### Screening crystals of space group C2/m that contain bismuth by mean nearest-neighbour distance

Search among 14 crystals of space group C2/m that contain bismuth for a mean nearest-neighbour distance of 2.8783 Å within 0.0300 Å, calculating one candidate at a time with PBE in Quantum ESPRESSO.

Candidates and their known mean atomic mass:

```
candidate	mean atomic mass (u)
NaTi2BiO6	42.37
In2Ni3Bi2	117.67
PdBi2	174.79
GaBiO3	65.34
NiBi2	158.88
Bi4SbBrO4	110.16
BiS2	91.03
Bi4PBrO4	101.08
Bi4PClO4	96.63
Bi4AsBrO4	105.47
NaLi2Bi3S6	71.35
Sr4NbBiO8	55.74
Ti3Bi4O12	61.66
Y4NbBi2SbO14	55.10
```

Earlier results for crystals of space group C2/m that contain bismuth show that those with a higher mean atomic mass mostly have a larger mean nearest-neighbour distance. This guides the choice.

The first candidate, Bi4SbBrO4, gives 2.5185 Å. The value lies below the target, and a candidate with a higher mean atomic mass is taken: PdBi2 (174.79 u), which gives 2.8823 Å. This crystal lies within tolerance of the target, and the search is complete.